Calculations with PBEsol in VASP 6.6.1 determine the share of P replaced by As that brings the density of Al5InP6 (Cm) to 2.84 g/cm³ within 0.06 g/cm³. Calculations can be run at 0, 33.3, 50, 83.3 and 100 % and at no other settings.

At 100 %: 4.08 g/cm³. With the value from the extreme setting too high, the search moves inward to 50 %, which gives 3.51 g/cm³. Moving further the same way, to 0 %, gives 2.84 g/cm³. The search is complete after three runs, as this result lies within tolerance.

Each run above, listed in sequence:

| share replaced (%) | density (g/cm³) |
|---|---|
| 100 | 4.08 |
| 50 | 3.51 |
| 0 | 2.84 |